## A search over biaxial strain in the (010) plane for a given strain normal to the plane in Sr2ZrO4 (Pbam)

The question is at which biaxial strain in the (010) plane the strain normal to the plane of Sr2ZrO4 (Pbam) reaches 0.5 %, to within 0.1 %. We answer it by calculation with PBE in VASP. It is worth stating the constraint explicitly: the only settings available for runs are -1, -0.5, +0.5 and +1 %.

The first calculation is done at −1 %. It gives 1.1 %. The value so far is too high. Since a crystal that is stretched in a plane usually gets thinner across it, the next setting should lie on the side this indicates, and so we take +0.5 %, which gives −0.5 %. From a linear estimate based on the last two runs, the target should lie near −0.44 %. The run at −0.5 %, as close as the settings allow, gives 0.5 %. That lies within the tolerance of the target, so the search ends here.